# Finding the pressure that gives ScTa2AlO8 (P2) a target minimum direct gap

The question is which pressure gives ScTa2AlO8 (P2) a minimum direct gap of 3.886 eV, within 0.009 eV. Runs at several settings with revPBE in GPAW 26.7.0 answer it. Before these calculations, all structures were relaxed with PBEsol. For reference, the available settings are 0, 4, 8 and 12 GPa, and no others.

At 12 GPa, the first calculation yields 4.069 eV. A value above the target at the outermost setting leaves settings on one side only. The next, 4 GPa, yields 3.961 eV. A straight line through the last two runs reaches the target at about -1.6 GPa. The nearest available setting is 0 GPa, which gives 3.890 eV. This lies within the tolerance, so the search ends after three runs.